### Matching a density of states near the Fermi level within crystals that contain niobium

This search goes through 11 crystals that contain niobium until one reaches a density of states near the Fermi level of 0.335 states/eV per atom within 0.040 states/eV per atom. Calculations use PBEsol in Quantum ESPRESSO 7.5, one candidate at a time. Structure relaxation was done earlier, with LDA.

The table below lists the known mean atomic mass for every candidate.

```
candidate           mean atomic mass (u)
NbMo5 (Cmmm)                       95.44
Hf5Nb3 (Pm)                       146.40
Sr2ZrNbO6 (P4/mmm)                 45.54
Nb2PtIrMo4 (Pm)                   119.61
NbWB2 (Amm2)                       74.59
Sr2NbPbO6 (P4/mmm)                 57.13
NbO2 (P4_2/mnm)                    41.63
NbRe5 (Cmmm)                      170.66
BaSrNb2O6 (Fm-3m)                  50.68
Sr2NbWO6 (P4/m)                    54.80
NbMoN2 (P6_3/mmc)                  54.22
```

Earlier results for crystals that contain niobium show that those with a higher mean atomic mass mostly have a higher density of states near the Fermi level. This guides the choice of the next candidate.

Starting with NbRe5, we obtain a density of states near the Fermi level of 0.915 states/eV per atom. The result is above the target. We move to a lower mean atomic mass and try NbMo5 (95.44 u), which gives 0.523 states/eV per atom. From a linear estimate, the target lies at a mean atomic mass of about 59.37 u. Among the candidates left, Sr2NbPbO6 is closest with 57.13 u, giving 0.059 states/eV per atom. A straight line through the last two results puts the target at a mean atomic mass of about 79.92 u. Of the remaining candidates, NbWB2 comes nearest (74.59 u) and gives 0.364 states/eV per atom. With this result, the sought crystal is found and the search is complete.